# The strain along [0001] under uniaxial stress at which Si2GeC (P3m1) reaches a target mean nearest-neighbour distance

This section records a search for the strain along [0001] under uniaxial stress that brings the mean nearest-neighbour distance of Si2GeC (P3m1) to 2.064 Å, with a tolerance of 0.001 Å. All runs use PBE in the unnamed code. Calculations are available only at the following settings: -2.25, -1.5, -0.75 and 0 %.

Starting at 0 %, the result is 2.068 Å.

As the result to date is too high, and because stretching a crystal usually moves its atoms apart, the search moves to -1.5 %. This gives 2.060 Å.

On a straight line through the two latest runs, the target falls at about -0.75 %. At -0.75 %, the nearest setting, the value is 2.064 Å.

That is close enough to 2.064 Å, and no further runs are made. In total three runs were needed.

The complete record of these runs follows, arranged in the order in which they were performed.

```
strain (%)  mean nearest-neighbour distance (Å)
0                                         2.068
-1.5                                      2.060
-0.75                                     2.064
```